**Locating a target volume per atom for NiS (rock salt) by varying the biaxial strain in the (001) plane**

We seek the biaxial strain in the (001) plane at which NiS (rock salt) attains a volume per atom of 12.538 Å³, within 0.020 Å³, using PBEsol calculations in GPAW 26.7.0. Calculations are, however, available only at -1, -0.5, 0, +0.5 and +1 %, so the answer must be drawn from these settings alone.

The first run, at 0 %, gives 12.617 Å³. −0.5 % is the setting taken next. The reasoning is straightforward: the value is at present too high, and stretching a crystal usually gives it more volume. At −0.5 % the calculation gives 12.527 Å³. As this is within the tolerance of the target, the search is complete, having required two runs in all.